The task is to find which of 16 crystals of space group P4/mmm has a shear modulus of 29.42 GPa, within 4.00 GPa. The shear modulus is calculated for one candidate at a time with PET-MAD-S 1.6 in UPET 0.3.1. Values of mean nearest-neighbour distance for each candidate, from earlier calculations, are listed below.

| candidate | mean nearest-neighbour distance (Å) |
|---|---|
| La2MgInAg4 | 3.118 |
| RbBr2F | 2.517 |
| Ba3ZnP2S | 2.735 |
| TaNbB2 | 2.308 |
| Sn2SbI | 3.184 |
| K2SnPbH6 | 2.356 |
| ZrSiN2 | 2.233 |
| Cs2AuSbI6 | 3.187 |
| TiAl2Cu | 2.620 |
| ZrNbN2 | 2.256 |
| Pt5PbSb | 2.804 |
| VInPb2O6 | 2.101 |
| Rb2NaBiF6 | 2.359 |
| Sn3PbSeS3 | 2.959 |
| AlSnS2F | 2.307 |
| TiTaNbAl5 | 2.789 |

Earlier results for crystals of space group P4/mmm show that those with a larger mean nearest-neighbour distance mostly have a lower shear modulus. This guides the choice of candidates.

La2MgInAg4 is calculated first and gives 5.77 GPa.

Since the value is below the target, Sn3PbSeS3 is chosen next for its smaller mean nearest-neighbour distance of 2.959 Å. It yields 27.69 GPa.

This crystal is the one sought, and the search ends.